In this part I wanted to find out which of 14 crystals that contain oxygen has a maximum zone-centre phonon frequency without LO shift of 1066.1 cm⁻¹, within 20.0 cm⁻¹. I calculated the maximum zone-centre phonon frequency without LO shift for one candidate at a time with PET-OMat-S in UPET.

I started from earlier calculations of the mean nearest-neighbour distance, which I collected for all candidates in this table:

```
candidate              mean nearest-neighbour distance (Å)
Ta2NbBiO10 (Pm)                                     1.9396
ZrSi2GeO8 (P3m1)                                    1.6674
Hf2SiGeO8 (P-4m2)                                   1.7308
LiNb2AgO6 (R32)                                     2.0561
WSiO5 (Pm)                                          1.7540
Mg3ZnO4 (C2/m)                                      2.1291
Sr3Ni2O5 (Immm)                                     2.1444
HfSiO4 (I4_1/amd)                                   1.7201
TiCr3O6 (R3)                                        1.9943
Sr2Ti2Sb2OF2 (I4/mmm)                               2.4411
SrGaCO2 (P4/mmm)                                    2.1847
TaNb2VO10 (Amm2)                                    1.8395
HfNbO4 (Pc)                                         2.0916
HfTi2TaO8 (Pmmm)                                    2.0125
```

Among crystals that contain oxygen, a larger mean nearest-neighbour distance mostly goes with a lower maximum zone-centre phonon frequency without LO shift, according to earlier results. This helped me decide which candidate to try. The first candidate I calculated was LiNb2AgO6, and its maximum zone-centre phonon frequency without LO shift came out as 834.1 cm⁻¹. Since the result was below the target, I moved to a smaller mean nearest-neighbour distance and tried TaNb2VO10 (1.8395 Å), which gave 957.0 cm⁻¹. Because the result was too low, I looked for a smaller mean nearest-neighbour distance and chose Hf2SiGeO8 at 1.7308 Å. I got 1063.7 cm⁻¹. So this is the crystal I was searching for, and I stopped at this point.